## Searching crystals of three elements for a given bulk modulus

Which crystal, of 12 crystals of three elements, reaches a bulk modulus of 51.2 GPa, within 8.0 GPa? Candidates are calculated singly with SevenNet-l3i5 in SevenNet. Earlier calculations give the volume per atom of each candidate:

\begin{tabular}{lr}
\hline
candidate & volume per atom (Å³) \\
\hline
Cd2HgO3 (Cm) & 17.523 \\
In5BiSb4 (R3m) & 37.408 \\
FeCo12Ir (R-3) & 11.207 \\
ZrSiC2 (R3m) & 13.907 \\
Ta2CoRu (P4/mmm) & 15.100 \\
Zr3HfN4 (P4/mmm) & 12.124 \\
AlInO3 (R-3c) & 10.261 \\
VFeSb (half-Heusler) & 16.154 \\
Pb2SeS (R-3m) & 28.583 \\
GeCO4 (I-4) & 11.446 \\
Fe2CoNi (Heusler) & 10.748 \\
AlGaCo (half-Heusler) & 15.182 \\
\hline
\end{tabular}

Earlier results for crystals of three elements suggest that a larger volume per atom usually comes with a lower bulk modulus. The search uses this. First: AlGaCo. Result: 105.7 GPa. The result exceeds the target, so a crystal with a larger volume per atom follows. Cd2HgO3, with 17.523 Å³, gives 82.0 GPa. Above the target. Pb2SeS has a larger volume per atom, 28.583 Å³, and gives 48.3 GPa. This crystal meets the target of 51.2 GPa, and the search ends after three runs.